## Search over thickness of a film with (110) faces for a chosen electron affinity of InP (zinc blende)

The aim was to find the thickness of a film with (110) faces at which the electron affinity of InP (zinc blende) reached 3.66 eV, within 0.02 eV. This was determined by calculations with HSE06@PBE in GPAW 26.7.0. Before these calculations, all structures had been relaxed using PBEsol. Only the settings 4.2, 8.3, 12.5 and 16.6 Å were open to calculation.

The first run, at 12.5 Å, gave 3.80 eV. Because the value was too high and the direction of change was not yet known, 16.6 Å was tried next, with a result of 3.88 eV. The previous step had gone the wrong way. With the direction reversed, the next run at 8.3 Å gave 3.65 eV. With this value inside the tolerance, the search was complete after three runs.